**Selection by maximum zone-centre phonon frequency without LO shift from crystals of three elements**

Candidates are taken from 11 crystals of three elements and calculated one by one with UPET 0.3.1 at the PET-MAD-S 1.6 level, until one has a maximum zone-centre phonon frequency without LO shift within 20.00 cm⁻¹ of 488.09 cm⁻¹. The table lists the mean nearest-neighbour distance of every candidate, taken from earlier calculations.

```
candidate  structure  mean nearest-neighbour distance (Å)
LaAl3C3     P6_3/mmc                               2.1354
ZnSiBi2          R3m                               2.6875
NbAl4Mo           P2                               2.6508
BiSbO4          Cmmm                               2.0496
Al2InN3        I-4m2                               1.9480
Ta2AsP         P-6m2                               2.5529
WMoSi4          Cmme                               2.5811
GaInSe2          R3m                               2.7896
CsLuF4          R-3m                               2.3159
Hg4Te3S         Cmmm                               2.8569
TaVSe5          C2/m                               2.3591
```

Trend used for selection, valid for crystals of three elements: a larger mean nearest-neighbour distance usually goes with a lower maximum zone-centre phonon frequency without LO shift, according to earlier results.

Ta2AsP is calculated first. Result: 388.14 cm⁻¹. The result falls short of the target. The next choice, TaVSe5, has a smaller mean nearest-neighbour distance of 2.3591 Å and gives 375.01 cm⁻¹. For TaVSe5, the deviation from the target increased despite the trend in mean nearest-neighbour distance. The rule of thumb does not hold in every case. Since the value is below the target, LaAl3C3 is chosen for its smaller mean nearest-neighbour distance (2.1354 Å). Result: 771.74 cm⁻¹. Fitting a straight line to the last two points gives a mean nearest-neighbour distance of about 2.2953 Å. CsLuF4, at 2.3159 Å, is the nearest match left. It yields 478.88 cm⁻¹. Search complete: this crystal meets 488.09 cm⁻¹.